Our question: which of 12 films that contain germanium has a density of states near the Fermi level of 0.445 states/eV per atom, within 0.020 states/eV per atom? We calculate the density of states near the Fermi level for one candidate at a time, with PBEsol in Quantum ESPRESSO. We already know the mean nearest-neighbour distance of every candidate from earlier calculations. Here they are.

| candidate | crystal structure | film | mean nearest-neighbour distance (Å) |
|---|---|---|---|
| Ca3Co6Ge2As4(101) | – | 11 Å, Ge at the surface | 2.36 |
| Hf3Ge2(100) | P4/mbm | 3.6 Å | 2.73 |
| TiVSi3Ge(100) | C2 | 8.2 Å | 2.48 |
| Pt2SiGe(010) | Pmc2_1 | 12.1 Å | 2.41 |
| Ti2SiGe(010) | C2/m | 5.5 Å | 2.59 |
| PdGe(001) | Pnma | 6.2 Å | 2.47 |
| TiGe2(001) | Fddd | 6.5 Å | 2.64 |
| NiPdGe2(100) | Pmn2_1 | 5.2 Å | 2.35 |
| TiWGe(10-10) | P-62m | 6.1 Å | 2.52 |
| Pt3Ge(010) | C2/m | 3.9 Å | 2.40 |
| CoPdGe2(100) | P2_1 | 9.5 Å | 2.38 |
| VNi4Si2Ge(100) | – | 9 Å, V at the surface | 2.32 |

In earlier results for films that contain germanium, mean nearest-neighbour distance and density of states near the Fermi level mostly rise together. So we pick candidates by their mean nearest-neighbour distance. First up: PdGe(001). We get a density of states near the Fermi level of 0.543 states/eV per atom. Since the value exceeds the target, the next candidate should have a smaller mean nearest-neighbour distance. This is Pt2SiGe(010), at 2.41 Å, which yields 0.450 states/eV per atom. We have found the crystal we were looking for. The search is over.